# Tuning the band gap of Al2CdS4 (spinel) by share of S replaced by Se

At which share of S replaced by Se does the band gap of Al2CdS4 (spinel) come to 2.051 eV? The tolerance is 0.100 eV. Runs are done with LDA in Quantum ESPRESSO. Calculations can be done for 0, 37.5, 62.5, 87.5 and 100 % and for no other settings.

Starting point: 37.5 %. Result: 1.699 eV. This is too low. One run does not show which way to go, so a second run is made at 62.5 %. It gives 1.548 eV.

The value moved away from the target. 0 %, on the other side, gives 2.422 eV. 0 % and 37.5 % are adjacent settings. Their results bracket the target of 2.051 eV. Neither lies within the tolerance. The nearer one is 37.5 %, giving 1.699 eV. The target would be reached at about 19 % on a straight line between them.

Here are the runs, in the order in which they were done.

```json
[
  {"share replaced (%)": 37.5, "band gap (eV)": 1.699},
  {"share replaced (%)": 62.5, "band gap (eV)": 1.548},
  {"share replaced (%)": 0, "band gap (eV)": 2.422}
]
```